For LaTaO4 (Pbca), the biaxial strain in the (001) plane is to be found at which the strain normal to the plane comes to 1.3 % ± 0.2 %. Each setting is calculated with HSE06 in the unnamed code. The possible settings for a run are limited to -2.4, -1.2, +1.2 and +2.4 %, so the answer has to be found among these values.

We begin at -2.4 %, which yields 2.6 %.

So far the result is too high. It is known that a crystal that is stretched in a plane usually gets thinner across it. The search therefore continues with -1.2 %, and the calculation returns 1.3 %. That is within the tolerance, and no further run is needed.